### Which of the crystals of space group Pm has the wanted band gap?

Using PySCF with PBEsol, candidates from 9 crystals of space group Pm are calculated one by one until the band gap matches 0.642 eV within 0.030 eV. Before these calculations, the structures had been relaxed with another method, r2SCAN.

Known in advance is the mean atomic mass of each candidate, as listed here:

| candidate | mean atomic mass (u) |
|---|---|
| Si7Ge | 33.65 |
| Al2In2As3P | 67.42 |
| SiGe4SnN8 | 39.24 |
| TaNb3Si3Ge | 77.07 |
| Al2In2SbAs3 | 78.77 |
| Al2In2BiAs3 | 89.67 |
| Si3Ge3Sn2 | 67.45 |
| Al5Ga2In3As10 | 68.40 |
| In8As5P3 | 86.63 |

For crystals of space group Pm, the mean atomic mass and the band gap mostly move in opposite directions in earlier results, with a higher mean atomic mass going with a smaller band gap. The choice below follows this.

Starting with SiGe4SnN8, the result is 1.983 eV. Since the result is too high, we pick a crystal with a higher mean atomic mass, namely Al2In2SbAs3 (78.77 u), and get 0.319 eV. Taking a straight line through the last two points, the target falls at a mean atomic mass of about 71.10 u. Nearest among the rest is Al5Ga2In3As10 at 68.40 u, giving 0.510 eV. From a linear estimate based on the last two results, the target lies near a mean atomic mass of 61.23 u. We take Al2In2As3P (67.42 u) and get 0.636 eV. Since the result lies within the tolerance, the search is over and this crystal is the one sought.